### Tuning the band gap of AlCuO2 (R-3m) through the strain along [0001] under uniaxial stress

To find the strain along [0001] under uniaxial stress at which AlCuO2 (R-3m) attains a band gap of 4.706 eV, within 0.020 eV, we performed a series of r2SCAN0 calculations with VASP. Prior to these calculations, the crystal structures were relaxed with HSE06. Since runs are possible only at -2, -1, 0, +1 and +2 %, the answer is restricted to these values.

The search started from 0 %, which gives a value of 4.488 eV. The result lies below the target. Because one run alone does not indicate the direction of change, we carried out a second calculation at +2 %, which yields 4.275 eV. From a linear estimate through the previous two runs, the target should lie at about -2.0 %. The closest setting that can be used is -2 %, and it gives 4.699 eV. The result is thus within the tolerance, and the search concluded after three runs in total.